Search over biaxial strain in the (0001) plane for ScSbTe2Se (R3m): the volume per atom should come to 26.776 Å³ within 0.070 Å³. Calculations: LDA, SIESTA 5.4.2. Calculations can be done at -3, -2, -1 and 0 % only.

The first run, at 0 %, gives 27.586 Å³. So far the result is too high. Because stretching a crystal usually gives it more volume, the search moves to −1 %. The result there is 27.247 Å³.

The last two points put the target near −2.4 % on a straight line. Run at −2 %, the nearest available, gives 26.910 Å³. The last step moved toward the target but fell short, so −3 % is next. It gives 26.569 Å³. The search ends without a match. −3 % and −2 % are neighbours among the available settings, and their results bracket 26.776 Å³ without either falling within the tolerance. Closest is −2 %, with 26.910 Å³. Linear interpolation puts the target at about −2.4 %.